### Search for a target Young's modulus among crystals that contain sodium

This record addresses the following question: which of 11 crystals that contain sodium has a Young's modulus of 18.44 GPa, within 4.00 GPa? The Young's modulus is calculated for one candidate at a time with PET-OMat-S in UPET.

The table below lists, for each candidate, the mean nearest-neighbour distance obtained in earlier calculations.

```
candidate	structure	mean nearest-neighbour distance (Å)
NaSmNi4Si2	P-6m2	2.4670
NaLiMgMn3O8	R3m	1.9530
Na2TaNbN4	C2/m	2.2198
NaSc3HgSbAs3	R3m	2.7308
Na3LiCl4	Pm-3m	2.7947
BaNa2NCl	P4/mmm	2.6510
Na2CoNiAs2	P-4m2	2.5905
K4Na2Al2As3P	Cm	2.8507
Na4HgAs2	R-3m	2.8104
Na3I2Br	P-6m2	3.1734
NaBiSe2	Imma	2.9671
```

The choice of candidate is guided by earlier results for crystals that contain sodium: where the mean nearest-neighbour distance is larger, the Young's modulus is mostly lower. The first candidate is NaSmNi4Si2, with a Young's modulus of 86.77 GPa. To bring the result down, a crystal with a larger mean nearest-neighbour distance is chosen, namely K4Na2Al2As3P at 2.8507 Å, and it yields 36.13 GPa. A linear estimate from the last two results places the target near a mean nearest-neighbour distance of 2.9847 Å. The closest remaining candidate is NaBiSe2, at 2.9671 Å, which yields 53.50 GPa. For NaBiSe2, the value departed from the target against expectation, which indicates that the mean nearest-neighbour distance is not the only relevant factor. As the result exceeds the target, the next candidate should have a larger mean nearest-neighbour distance. Na3I2Br, with 3.1734 Å, yields 18.19 GPa. This crystal is the one that was sought, and the search ends here.